# A search among crystals that contain selenium for a prescribed band gap

Among 10 crystals that contain selenium, a crystal is sought whose band gap equals 1.534 eV to within 0.100 eV. Candidates are calculated one after the other with r2SCAN in GPAW.

The following table lists the formation energy of the candidates, taken from earlier calculations.

| candidate | formation energy (eV/atom) |
|---|---|
| ZnCu2SnSe3S (P1) | -0.50 |
| Mg3Zn2Se2S3 (Cm) | -1.31 |
| Zn3CdSeS3 (Amm2) | -0.88 |
| NbCu3Se4 (I-42m) | -0.46 |
| MgPbTeSe (R3m) | -0.86 |
| TaNbSe5 (Pm) | -0.50 |
| GeSnTeSe (R3m) | -0.21 |
| Mg3Se2S (I-4m2) | -1.53 |
| Cu2HgSnSe4 (I-4) | -0.34 |
| Cu3AsSe4 (Pc) | -0.15 |

Among crystals that contain selenium, a higher formation energy has mostly gone with a smaller band gap in earlier results, and the search makes use of this.

The first candidate is Cu3AsSe4, whose band gap comes out as 0.000 eV. With the value too low, MgPbTeSe is chosen next for its lower formation energy of -0.86 eV/atom. Its result is 0.843 eV. A straight line through the last two results puts the target at a formation energy of about -1.44 eV/atom. Mg3Se2S comes nearest among those left, at -1.53 eV/atom. It gives 3.489 eV. A straight line through the last two results puts the target at a formation energy of about -1.03 eV/atom. Of the remaining candidates, Zn3CdSeS3 comes nearest (-0.88 eV/atom), and it gives 1.592 eV. Having reached the target after four runs, the search ends with this crystal.